### Adjusting biaxial strain in the (001) plane to reach a given strain normal to the plane in Al4GaP5 (I-4m2)

At which biaxial strain in the (001) plane does Al4GaP5 (I-4m2) have a strain normal to the plane of 0.9 %, within 0.1 %? This is determined with PBE calculations in VASP. Permitted settings for the runs are -1, -0.5, +0.5 and +1 %. Intermediate values are not available.

A first calculation at +0.5 % yields −0.5 %.

The value is too low. Since a crystal that is stretched in a plane usually gets thinner across it, the next run uses −1 %, which gives 0.9 %.

At −1 %, with 0.9 %, the target of 0.9 % is met. The search took two runs.